The task: among 14 crystals that contain lithium, find one whose density is 7.850 g/cm³, within 0.200 g/cm³. We run MACE-MPA-0 in MACE 0.3.16 for one crystal at a time. Each candidate comes with a known mean atomic mass, listed here:

```
candidate      structure  mean atomic mass (u)
Li2PdO2             C2/c                  30.5
Ca2LiGaO4         P4/mmm                  27.6
LiHg2Si2          P4/mbm                  92.9
LiNbO3              C2/c                  29.6
LiAl10CuO16         P2/m                  21.3
LiAgBi2O6             R3                  62.9
Li2LaNdO4          I-4m2                  45.1
CaLi4Ta4PbO14       Cmmm                  51.0
Li2AlRhO4          P-3m1                  26.0
Li2LuMg          Heusler                  53.3
Li2AlRh            F-43m                  35.9
Li5NCl2             R-3m                  15.0
LiMgOs2O6            R32                  50.8
LiTaO3               R3c                  47.2
```

Earlier results for crystals that contain lithium show that those with a higher mean atomic mass mostly have a higher density. We use this to guide the choice. Our first calculation is for LiTaO3. It gives 7.210 g/cm³. This is too low, so we go to a crystal with a higher mean atomic mass. That is Li2LuMg, with 53.3 u. Its result is 3.978 g/cm³. For Li2LuMg, the value went the wrong way. The rule of thumb did not hold here. The mean atomic mass is only part of the story, so we continue. We are below the target. So we look for a higher mean atomic mass. LiHg2Si2, at 92.9 u, gives 7.748 g/cm³. That is close enough to 7.850 g/cm³. This crystal is the one we wanted.